## A step-by-step screen of crystals that contain oxygen for a wanted density

The task is to pick out, from 13 crystals that contain oxygen, one that has a density of 10.269 g/cm³ within 0.200 g/cm³. We calculate the density for a single candidate at a time with vdW-DF-cx, run in SIESTA 5.4.2.

We already know the mean atomic mass for all candidates, and it is listed below.

```
candidate,structure,mean atomic mass (u)
AlIrBi2O6,P4/mmm,73.32
Ta2O5,C2/c,63.13
CaSn3O4,Cm,57.53
GaCuO2,P6_3/mmc,41.32
CrFeO3,R3c,31.17
ZnSn3O4,P4mm,60.69
ZrMo2O8,C2/c,37.37
InBiSeO2,I4mm,86.95
CrSbO3,R3c,44.35
Li2IrO3,C2/m,42.35
BaSrTi2O6,Pmm2,41.67
MgZn2Hg3O6,P3m1,71.07
CaCuO2,P4/mmm,33.91
```

For crystals that contain oxygen, earlier results suggest that a higher mean atomic mass usually goes together with a higher density. This gives us a useful hint about which candidate to try next.

We begin with CaSn3O4, whose density comes out as 5.691 g/cm³. That falls short of the target, so we move to a higher mean atomic mass and calculate AlIrBi2O6 (73.32 u). The result is 10.387 g/cm³. Since this result falls within the tolerance, we have found the crystal that matches 10.269 g/cm³, after two runs.